### A search among crystals that contain zinc for a chosen minimum direct gap

Among 13 crystals that contain zinc, which one has a minimum direct gap of 1.6 eV to within 0.1 eV? We calculate the minimum direct gap with PBEsol in GPAW, taking one candidate at a time. The following table gives the volume per atom for each candidate. All values come from earlier calculations.

```
candidate   structure  volume per atom (Å³)
ZnGe2SnO7          C2                  12.3
Zn2BeSe3        I-4m2                  20.5
ZnS          P4_2/mnm                  20.2
MgZn3O4         I-42m                  11.8
Zn2SeS          I-42d                  20.7
KZnAs           P-6m2                  25.9
Zn3Te2Se        I-4m2                  25.9
CaZnO2           P3m1                  14.5
Zn2TeSe         P-4m2                  25.0
ZnAlSbTe          R3m                  28.5
MgZn2O3         I-4m2                  11.8
ZnHgSeS           R3m                  23.9
MgZnCd2Se4         Cm                  26.1
```

We know from earlier results that, within crystals that contain zinc, a larger volume per atom usually comes with a smaller minimum direct gap, and we let this guide the choice.

1. Starting with Zn3Te2Se, we obtain a minimum direct gap of 1.1 eV.
2. This is too low, so the next candidate should have a smaller volume per atom. We take Zn2SeS, with a volume per atom of 20.7 Å³, and obtain 1.6 eV.

This is close enough to the target of 1.6 eV, so this is the crystal we set out to find.